**Crystals of space group P3m1 selected by estimated Vickers hardness**

Which of 9 crystals of space group P3m1 has an estimated Vickers hardness of 3.64 GPa, to within 0.10 GPa? The estimated Vickers hardness is obtained candidate by candidate from PBE+D3(BJ) calculations in CP2K 2026.2.

Each candidate's formation energy has been determined in earlier calculations. The values are as follows.

```
candidate   formation energy (eV/atom)
AlIn2As3                        −0.239
Al2GaSb2As                      −0.153
AlInSbP                         −0.191
In3AsP2                         −0.206
Al2SbAs                         −0.219
Al3AsP2                         −0.556
Al3As2P                         −0.475
InAlSb2                         −0.053
AlInSbAs                        −0.158
```

Among crystals of space group P3m1, a higher formation energy has in earlier results mostly gone together with a lower estimated Vickers hardness, and the selection follows this relation.

The initial calculation, for AlIn2As3, yields 4.46 GPa. The value lies above the target. The search therefore moves to Al2GaSb2As, with a higher formation energy of −0.153 eV/atom, and obtains 4.55 GPa. Against the expected trend, Al2GaSb2As gives a result further from the target. The formation energy is evidently not the only factor, and the search goes on. Since the result is too high, InAlSb2 is chosen next for its higher formation energy (−0.053 eV/atom). Its calculation yields 3.59 GPa. With its result inside the tolerance, this crystal is the one sought, and no further candidates are examined.